Which of 9 crystals of two elements has a maximum lasting d-shell moment of 1.6 μB, within 0.1 μB? We calculate the maximum lasting d-shell moment with PBEsol+DMFT in w2dynamics, one candidate after another. The calculations start from crystal structures relaxed with PBEsol. DMFT describes the paramagnet at 600 K.

Previous calculations already determine the maximum instantaneous d-shell moment for every candidate, which the table summarises.

| candidate | max. instantaneous moment of a d shell (μB) |
|---|---|
| FePt (P4/mmm) | 2.8 |
| Mn3N (P-6m2) | 2.1 |
| TaFe3 (Cu3Au type) | 1.9 |
| NbO2 (P4_2/mnm) | 1.4 |
| FeSe (NiAs type) | 2.2 |
| FeCo3 (Cu3Au type) | 2.4 |
| MnFe3 (Pmma) | 2.5 |
| Mn3Si (Fm-3m) | 2.7 |
| VAu4 (C2/m) | 3.0 |

Earlier results for crystals of two elements show that those with a larger maximum instantaneous d-shell moment mostly have a larger maximum lasting d-shell moment. This guides the choice of candidates.

The search starts at Mn3N, whose maximum lasting d-shell moment is 0.3 μB.

To bring the result up, we take a crystal with a larger maximum instantaneous d-shell moment, namely FePt at 2.8 μB. Its result is 2.5 μB.

From a linear estimate through the last two results, the target lies at a maximum instantaneous d-shell moment of about 2.5 μB. The closest remaining crystal, MnFe3 (2.5 μB), gives 1.6 μB.

This crystal is the one the search looks for, so it ends here.